There are 11 crystals of two elements to choose from, and the goal is a minimum direct gap of 2.407 eV within 0.100 eV. Candidates are calculated in turn with SCAN+rVV10 in VASP 6.6.1. For each candidate, the mean nearest-neighbour distance from earlier calculations is as follows.

```
candidate,mean nearest-neighbour distance (Å)
In2S3 (I4_1md),2.43
CdSe (wurtzite),2.64
GaSe (P-6m2),2.44
HfO2 (P4_2/nmc),2.04
TiS3 (P2_1/m),2.24
PtO2 (CdI2 type),2.03
ZrO2 (P4_2/mnm),2.10
SnS (Cmcm),2.58
TiO2 (rutile),1.95
GaSe (R3m),2.44
WS2 (R3m),2.40
```

Earlier results for crystals of two elements show that those with a larger mean nearest-neighbour distance mostly have a smaller minimum direct gap. That guides the choice of the next candidate.

The first candidate is SnS, with a minimum direct gap of 0.925 eV. That is too low, so the next pick has a smaller mean nearest-neighbour distance: WS2, with 2.40 Å. It gives 1.924 eV. From the last two results, the linear estimate is a mean nearest-neighbour distance of about 2.31 Å. Among those left, TiS3 is nearest with 2.24 Å. It gives 0.524 eV. The result for TiS3 moved away from the target, against the rule of thumb, so the mean nearest-neighbour distance is not all that matters here. The search goes on. To bring the value up, the next candidate has a smaller mean nearest-neighbour distance: PtO2 (2.03 Å). The result is 2.390 eV. That is within the tolerance, so this crystal is the one being looked for.